**Matching a wanted lattice parameter a in BiFeO3 (R3c) by changing the pressure**

You want to know what pressure brings the lattice parameter a of BiFeO3 (R3c) to 5.5202 Å, give or take 0.0040 Å. I find out with PBEsol in the unnamed plane-wave code. The available runs cover 0, 2.5, 5, 7.5 and 10 GPa, with nothing in between.

The first result, at 7.5 GPa, is 5.4788 Å. So far the value comes out too low. I choose 5 GPa next because pressure usually shortens the lattice parameters, and it gives 5.4982 Å. A straight line through the last two results points to about 2.2 GPa. I run 2.5 GPa, the closest setting available, and it gives 5.5196 Å. This lies within the tolerance, so I stop the search.